The lattice parameter a of crystals of the ReO3 type that contain fluorine: locating a target value

The task is to find, among 8 crystals of the ReO3 type that contain fluorine, a crystal whose lattice parameter a is 4.182 Å. A deviation of 0.020 Å is allowed. The calculations use PBE in VASP, one crystal after another. We start from the mean atomic mass, which is known for all candidates:

| candidate | mean atomic mass (u) |
|---|---|
| LaF3 | 49.0 |
| TiF3 | 26.2 |
| LuF3 | 58.0 |
| SbF3 | 44.7 |
| ScF3 | 25.5 |
| InF3 | 43.0 |
| YF3 | 36.5 |
| AlF3 | 21.0 |

What do earlier results tell us? For crystals of the ReO3 type that contain fluorine, the lattice parameter a is mostly larger when the mean atomic mass is higher. We pick candidates with this in mind. First we calculate AlF3. This gives 3.640 Å. The value is below the target. The next candidate should have a higher mean atomic mass. We take InF3, whose mean atomic mass is 43.0 u. The result is 4.193 Å. This is the crystal sought. We found it after two runs.